We seek the biaxial strain in its plane for which the calculated minimum direct gap of MoTeS (single layer) equals 2.207 eV within 0.030 eV. All runs use HSE06@PBE in GPAW 26.7.0. The crystal structures were relaxed beforehand with PBEsol. Only the settings -1.5, 0, +1.5 and +3 % can be computed.

The first run, at +3 %, gives 1.682 eV. Since the first run sat at the end of the available range and fell short of the target, the remaining candidates all lie on one side. +1.5 % is taken next and yields 1.847 eV.

From a linear estimate based on the last two runs, the target should be reached at roughly -1.8 %. The nearest available setting is -1.5 %, so the next run is made there. It gives 2.213 eV. The result lies within the tolerance of the target value, and the search stops after three runs.

All runs described above are collected in the following table in the order of execution.

```
strain (%)  minimum direct gap (eV)
3                             1.682
1.5                           1.847
-1.5                          2.213
```